At which biaxial strain in its plane does the mean nearest-neighbour distance of GaIn5Se6 (single layer) come to 2.66 Å, within 0.01 Å? We find out with PBE in GPAW 26.7.0. We restrict the search to the settings we can compute, which are 0, +1.2, +2.4 and +4.8 %.

We start at 0 %. The result is 2.62 Å.

Our current result is too low. Because stretching a crystal usually moves its atoms apart, we choose +2.4 % next. That run gives 2.64 Å.

We draw a straight line through the last two results. It hits the target near +4.8 %. We run at +4.8 %, the closest setting, and get 2.66 Å.

This lies within the tolerance of the target, so the search ends.